This page records a search for the biaxial strain in the (100) plane that brings the mean nearest-neighbour distance of Ba2SnPbO6 (P4/mmm) to 2.2322 Å (tolerance 0.0020 Å), using PBEsol in GPAW. I have -3, -2, -1 and 0 % to choose from when setting up runs, and nothing in between.

First run: 0 %, result 2.2478 Å. The result so far is too high. Since stretching a crystal usually moves its atoms apart, I moved to -1 %, which gives 2.2334 Å. That is close enough to 2.2322 Å, so I ended the search here.